# A target electron affinity among films with (10-10) faces

We searched 8 films with (10-10) faces for one with an electron affinity of 4.02 eV, within 0.04 eV, computing the electron affinity of each candidate in turn with PW91 in GPAW 26.7.0. The geometries used here come from earlier relaxations with PBE.

Earlier calculations give the band gap of each candidate, listed below.

| candidate | crystal structure | film | band gap (eV) |
|---|---|---|---|
| Al4InN5(10-10) | – | 14 Å, In at the surface | 0.71 |
| CdZnS2(10-10) | P6_3mc | 6.9 Å | 1.48 |
| AlN(10-10) | – | 14 Å, Al at the surface | 2.70 |
| Al2GaB3P3N3(10-10) | P31m | 14.3 Å | 1.35 |
| CdTe(10-10) | wurtzite | 12.1 Å | 1.23 |
| ZnTe(10-10) | wurtzite | 7.5 Å | 1.71 |
| MgTe(10-10) | wurtzite | 12.0 Å | 2.42 |
| Ga5InAs3P3(10-10) | P31m | 6.0 Å | 1.00 |

Since films with (10-10) faces with a larger band gap have mostly shown a smaller electron affinity in earlier results, the candidates are chosen with this in mind. The search began with ZnTe(10-10), with a result of 3.61 eV. As this falls short of the target, we moved to Al2GaB3P3N3(10-10), a crystal with a smaller band gap (1.35 eV), which gives 3.60 eV. The outcome for Al2GaB3P3N3(10-10) runs against the rule of thumb, showing that the band gap does not account for everything. The search continued. Since the result is too low, we chose Al4InN5(10-10), whose band gap is smaller at 0.71 eV, and obtained 4.03 eV. This is within the tolerance, so the crystal sought has been found after three runs.